### Ionisation energy screening of films with (10-10) faces against a target value

Which of 12 films with (10-10) faces has an ionisation energy of 6.599 eV, within 0.080 eV? To answer this, candidates are calculated one after another using r2SCAN in GPAW.

The band gap of each candidate is known from earlier calculations and is listed below.

```json
[
  {"candidate": "AlAs(10-10)", "crystal structure": "wurtzite", "film": "7.0 Å", "band gap (eV)": 2.0},
  {"candidate": "SiGe(10-10)", "crystal structure": "wurtzite", "film": "10.2 Å, H-capped", "band gap (eV)": 1.1},
  {"candidate": "HgTe(10-10)", "crystal structure": "wurtzite", "film": "12.0 Å", "band gap (eV)": 0.7},
  {"candidate": "Ge3Sn(10-10)", "crystal structure": "P-3m1", "film": "3.6 Å, H-capped", "band gap (eV)": 1.4},
  {"candidate": "InN(10-10)", "crystal structure": "wurtzite", "film": "9.2 Å", "band gap (eV)": 0.5},
  {"candidate": "Cd2SeS(10-10)", "crystal structure": "P6_3mc", "film": "11.0 Å", "band gap (eV)": 1.2},
  {"candidate": "InSb(10-10)", "crystal structure": "wurtzite", "film": "15.9 Å", "band gap (eV)": 0.7},
  {"candidate": "KAlMo2O8(10-10)", "crystal structure": "P-3m1", "film": "9.7 Å", "band gap (eV)": 0.7},
  {"candidate": "ZrSiC2(10-10)", "crystal structure": "P6_3mc", "film": "8.5 Å", "band gap (eV)": 0.2},
  {"candidate": "Cd3TeSe2(10-10)", "crystal structure": "P6_3mc", "film": "7.6 Å", "band gap (eV)": 1.5},
  {"candidate": "MgS(10-10)", "crystal structure": "wurtzite", "film": "7.0 Å", "band gap (eV)": 3.9},
  {"candidate": "HfGeO4(10-10)", "crystal structure": "P6_3mc", "film": "5.2 Å", "band gap (eV)": 1.5}
]
```

Previous results show a tendency, within films with (10-10) faces, for a larger band gap to go with a higher ionisation energy. This informs the order in which candidates are examined.

A first calculation, for HgTe(10-10), returns 5.115 eV. With the value below the target, a candidate with a larger band gap is needed, and AlAs(10-10) (2.0 eV) gives 5.663 eV. The result lies below the target. The next choice, MgS(10-10), has a larger band gap of 3.9 eV and gives 6.665 eV. This meets the target of 6.599 eV to within tolerance, and the search among the crystals ends.